## Biaxial strain in the (111) plane and the birefringence of Si3N4 (I-43d)

The target is a birefringence of 0.020 for Si3N4 (I-43d), within 0.001. To find the biaxial strain in the (111) plane that gives it, runs with PBE in VASP 6.6.1 were made. For this search, the permitted settings are -1.5, -1, -0.5 and 0 % and no others.

The search begins at 0 %, which gives 0.000. A value that is too low, from a first run at an extreme setting, leaves settings on one side only. Next in line was -1 %, which gave 0.014.

According to a straight line through the last two runs, about -1.43 % should meet the target. The run at -1.5 %, the closest setting, gives 0.020. Since the result falls within the tolerance of the target, the search ends.